**A target surface energy and where to find it among films that contain indium**

The task is to find, among 13 films that contain indium, one with a surface energy of 0.24 J/m² (within 0.04 J/m²). Candidates are calculated one by one using PBE in Quantum ESPRESSO.

For reference, the table below gives the mean nearest-neighbour distance of the candidates, taken from earlier calculations.

```
candidate         crystal structure    film  mean nearest-neighbour distance (Å)
GaInAsP(010)                 Pmc2_1   7.2 Å                               2.4981
In3Ag2(10-10)                 P-3m1  12.4 Å                               2.8804
ZrInCN(110)                  P4/mmm   7.0 Å                               2.2435
InN(110)                zinc blende   7.1 Å                               2.1309
InBi(110)               zinc blende   4.8 Å                               2.9309
In4Au(110)                     Ccce  11.4 Å                               2.8450
YSc2InN4(100)                 I-4m2   4.7 Å                               2.1844
GaInP2(11-20)                  P3m1   4.0 Å                               2.3650
Al2GaInN4(100)                  I-4   4.6 Å                               1.8362
AlInHgO4(11-20)                 R3m   8.4 Å                               1.9326
AlGaIn2N4(11-20)               P3m1   6.7 Å                               1.9627
In4SbAsP2(010)                   Cm  10.9 Å                               2.6138
In2BiSb(11-20)                  R3m   9.5 Å                               2.8912
```

Among films that contain indium, a larger mean nearest-neighbour distance has mostly gone with a lower surface energy in earlier results. That guides the choice here.

The first candidate is GaInP2(11-20). Its surface energy comes out at 0.44 J/m². The result is too high. We move to In4SbAsP2(010), whose mean nearest-neighbour distance is larger at 2.6138 Å, and get 0.44 J/m². Since the result is too high, we turn to In4Au(110), which has a larger mean nearest-neighbour distance (2.8450 Å). It gives 0.43 J/m². That is too high, so next is a crystal with a larger mean nearest-neighbour distance. This is InBi(110), at 2.9309 Å, and it gives 0.22 J/m². Found it after four runs. The search ends.